### Finding the strain along [11-20] under uniaxial stress that gives Bi2Te3 (R-3m) a target uniaxial stress

The target is a uniaxial stress of -1.0 GPa for Bi2Te3 (R-3m), with a tolerance of 0.1 GPa. We vary the strain along [11-20] under uniaxial stress and compute each setting with SevenNet-l3i5+D3(BJ) in SevenNet. Runs are possible only at -3, -1.5, +1.5 and +3 %, and the search therefore stays within this set.

We begin with a run at -1.5 %. It gives -0.5 GPa.
So far the value is too high. We know that more stretching needs more tensile stress. The next run therefore uses -3 % and returns -1.0 GPa.
With this result inside the tolerance around the target of -1.0 GPa, the search concludes after two runs.